To see where the lattice thermal conductivity at 300 K of CdTe (zinc blende) comes to 4.93 W/(m K) within 0.03 W/(m K), I varied the strain along [111] under uniaxial stress and calculated each case with PET-OMat-S+D3(BJ) in UPET. Runs are possible only at -3, -2, -1 and 0 %.

The first calculation was at -3 %. It came out at 4.19 W/(m K). The value from my first run was too low, and that run had used the last setting available in that direction. That left one side only, so I tried -1 % and got 4.92 W/(m K). That falls within the tolerance, so I did not need further runs. It took two runs in all.